This search covers 15 crystals of three elements. The target isotopically pure lattice thermal conductivity at 300 K is 96 W/(m K), within 3 W/(m K). Candidates are calculated one after the other with PET-OMAD-S in UPET.

The transverse speed of sound of every candidate is known from earlier calculations:

| candidate | transverse speed of sound (km/s) |
|---|---|
| BAsO4 (I-4) | 3.513 |
| Si7PbC8 (F-43m) | 5.443 |
| SrMg2As2 (P-3m1) | 3.024 |
| Al3As2N (I-4m2) | 3.487 |
| Cu3SbTe4 (I-42m) | 1.656 |
| RbLaSe2 (R-3m) | 1.896 |
| YPO4 (I4_1/amd) | 3.906 |
| CaWO4 (I4_1/a) | 2.136 |
| InAlSb2 (P-4m2) | 2.184 |
| BeCd2Se3 (P3m1) | 1.856 |
| AlBAs2 (P-4m2) | 3.488 |
| Al4As3P (I-42m) | 3.317 |
| Sc2GaN3 (P-3m1) | 4.441 |
| Be4Te3S (P-43m) | 2.983 |
| Sr6TiO8 (Fm-3m) | 3.695 |

Earlier data on crystals of three elements: transverse speed of sound and isotopically pure lattice thermal conductivity at 300 K mostly rise together. So a higher transverse speed of sound points to a higher isotopically pure lattice thermal conductivity at 300 K. This guides the selection.

The search starts with Al3As2N. Result: 15 W/(m K). The result is too low. Next is a crystal with a higher transverse speed of sound: Si7PbC8, with 5.443 km/s. It gives 96 W/(m K). It matches 96 W/(m K) within the tolerance. The search ends with this crystal.